For ScAl2In3N6 (P3m1), the strain along [0001] under uniaxial stress is varied until the density equals 5.31 g/cm³ within 0.01 g/cm³. Each run is a PBEsol calculation in VASP 6.6.1. Calculations can be carried out for 0, +1.5, +3 and +4.5 % only, and at no other setting.

Run 1 at 0 %: 5.38 g/cm³.

Stretching a crystal usually lowers its density. With the value too high, this points to +3 % as the next setting. Result: 5.31 g/cm³. The target of 5.31 g/cm³ is met within tolerance, and the search stops here.